We determine the biaxial strain in the (0001) plane at which the in-plane stress of Al4As3P (R3m) reaches 5.0 GPa within 0.5 GPa, using LDA calculations in CP2K. Calculations are available only at the following settings: -3, -1.5, +1.5 and +3 %.

The first setting, −3 %, yields −5.6 GPa. The result so far is too low. Given that more stretching needs more tensile stress, −1.5 % is chosen next and yields −2.7 GPa. From a straight line through the last two runs, the target lies at about +2.5 %. The run at +3 %, the closest available setting, gives 4.8 GPa. This agrees with the target within the tolerance. The search ends after three runs.